## Finding the share of S replaced by Se that gives ZrPbS3 (R3m) a chosen lattice parameter a

rev-vdW-DF2 calculations in VASP 6.6.1 are used to find the share of S replaced by Se at which the lattice parameter a of ZrPbS3 (R3m) equals 6.5185 Å to within 0.0100 Å. Runs are available at 0, 33.3, 66.7, 83.3 and 100 % and at no other settings.

A first calculation at 66.7 % returns 6.6275 Å. Since the result is above the target and one run gives no direction, we add a run at 33.3 %, which yields 6.5452 Å. The last step went the right way but not far enough, so the next run is at 0 %, further on. It gives 6.4728 Å. Since 0 % and 33.3 % are neighbours among the available settings and the target of 6.5185 Å lies between their results, there is nothing further to try. Neither result is within the tolerance. The nearer one belongs to 33.3 %, at 6.5452 Å. Interpolating linearly between them, the target would be met at roughly 21 %.

Below is a summary of all runs described in this section, in the order in which they were carried out.

```
share replaced (%),a (Å)
66.7,6.6275
33.3,6.5452
0,6.4728
```